To find out which biaxial strain in its plane gives SiP (single layer) a band gap of 2.386 eV, within 0.020 eV, we carry out a series of LAK calculations in VASP 6.6.1. Calculations are available only at the following settings: -2, -1, 0, +1 and +2 %.

The search opens with a run at 0 %, which gives 2.281 eV.

This is too low, and from one run alone we cannot tell which way to go. A second run at +1 % gives 2.176 eV.

Drawing a straight line through the two most recent results, the target lies at roughly -1.0 %. At the nearest setting, -1 %, the result is 2.390 eV.

Since this agrees with 2.386 eV within the tolerance, the search is complete after three runs.